**Searching crystals of space group P3m1 that contain phosphorus for a wanted mean nearest-neighbour distance**

Using PET-OMAD-S+D3(BJ) in UPET, the mean nearest-neighbour distance was calculated for one candidate at a time, to find which of 11 crystals of space group P3m1 that contain phosphorus reaches 2.3853 Å, within 0.0100 Å.

The candidates are listed below together with their mean atomic mass, which was already available.

<table>
<tr><th>candidate</th><th>mean atomic mass (u)</th></tr>
<tr><td>AlIn2P3</td><td>58</td></tr>
<tr><td>Ga6As5P</td><td>69</td></tr>
<tr><td>Al3As2P</td><td>44</td></tr>
<tr><td>AlGaPN</td><td>35</td></tr>
<tr><td>AlGaIn4P6</td><td>62</td></tr>
<tr><td>In2AsP</td><td>84</td></tr>
<tr><td>Ga2AsP</td><td>61</td></tr>
<tr><td>AlGa2As2P</td><td>58</td></tr>
<tr><td>Al2GaP2N</td><td>33</td></tr>
<tr><td>ScGaP2</td><td>44</td></tr>
<tr><td>Al2AsP</td><td>40</td></tr>
</table>

Earlier data on crystals of space group P3m1 that contain phosphorus point the way here. Those with a higher mean atomic mass mostly show a larger mean nearest-neighbour distance.

Starting with AlGaPN, the calculated mean nearest-neighbour distance is 2.0434 Å.

That is too low, so a crystal with a higher mean atomic mass comes next: Ga6As5P, with a mean atomic mass of 69 u. It gives 2.3992 Å.

A straight line through the last two results puts the target at a mean atomic mass of about 68 u. Of the crystals left, AlGaIn4P6 comes nearest (62 u), and it gives 2.4306 Å.

With AlGaIn4P6 the value went the wrong way, contrary to the rule of thumb. Clearly the mean atomic mass does not decide everything, and the search goes on. Since the value is too high, the next candidate should have a lower mean atomic mass. That is AlGa2As2P, at 58 u, and it yields 2.3841 Å.

So this is the crystal we were after, and no further candidates need checking.